Screening single layers for a target work function

This workflow searches 10 single layers for a work function of 4.872 eV, accepting results within 0.050 eV. Each candidate is calculated in turn with PBEsol in the unnamed code. Each candidate's mean nearest-neighbour distance has already been calculated. The values are summarised in the table below.

| candidate | mean nearest-neighbour distance (Å) |
|---|---|
| Ta4WS10 | 2.4396 |
| TiMoTe4 | 2.7231 |
| CrFeBr4 | 2.5603 |
| NbSnS4 | 2.4857 |
| ZrW2MoSe8 | 2.5395 |
| TaNb3S8 | 2.4526 |
| NbWTe4 | 2.7277 |
| HfNbTe2SeS | 2.6232 |
| NiCuO4 | 1.8519 |
| HfVS4 | 2.4012 |

The choice of candidate is guided by earlier results for single layers: in these, the mean nearest-neighbour distance and work function mostly move in opposite directions, so a larger mean nearest-neighbour distance points to a smaller work function.

1. The first candidate is NbSnS4, with a calculated work function of 5.685 eV.
2. Since the value is too high, TiMoTe4 is tried next because of its larger mean nearest-neighbour distance of 2.7231 Å. Its result is 4.872 eV.

The value is close enough to 4.872 eV, so this is the crystal required.